# Finding the share of Ag replaced by Pb at which Ag3Sb (Pmmn) reaches a target distance to the site's neighbours

We sought the share of Ag replaced by Pb at which the distance to the site's neighbours of Ag3Sb (Pmmn) reaches 3.207 Å, within 0.030 Å, using PBEsol calculations in VASP. Only the settings 0, 4.17, 8.33 and 16.67 % are accessible in the present set of runs.

We started at 8.33 %, which gives 3.155 Å. A second run at 4.17 %, made because the first value was too low and the direction not yet known, yields 3.121 Å. At 16.67 %, the setting closest to the linear estimate of 14.7 %, the result is 3.296 Å. Between the adjacent settings 8.33 % and 16.67 % the result passes through the target of 3.207 Å, yet neither falls within the tolerance. 8.33 % gives the nearest value, 3.155 Å. Interpolating linearly, the target would be met at about 11.4 %.

All calculations from this search appear in the following table, in the order in which they were run.

| share replaced (%) | mean distance to neighbours (Å) |
|---|---|
| 8.33 | 3.155 |
| 4.17 | 3.121 |
| 16.67 | 3.296 |